This section finds the biaxial strain in the (0001) plane at which the volume per atom of MnInO3 (P6_3/mmc) comes to 11.218 Å³, within 0.020 Å³, using calculations with PBEsol in GPAW. Calculations are available only at -2.4, -1.6, -0.8 and 0 %.

At 0 %, the first calculation gives 11.528 Å³. The value found up to this point is too high. Stretching a crystal usually gives it more volume, so the search moves to -0.8 %, where the result is 11.426 Å³. A straight line through the last two runs reaches the target at about -2.43 %. The nearest available setting is -2.4 %, which gives 11.218 Å³. Since the value is now within the tolerance, no further runs are needed. The search took three runs in all.

The table below lists all of these runs in the order in which they were made.

<table>
<tr><th>strain (%)</th><th>volume per atom (Å³)</th></tr>
<tr><td>0</td><td>11.528</td></tr>
<tr><td>-0.8</td><td>11.426</td></tr>
<tr><td>-2.4</td><td>11.218</td></tr>
</table>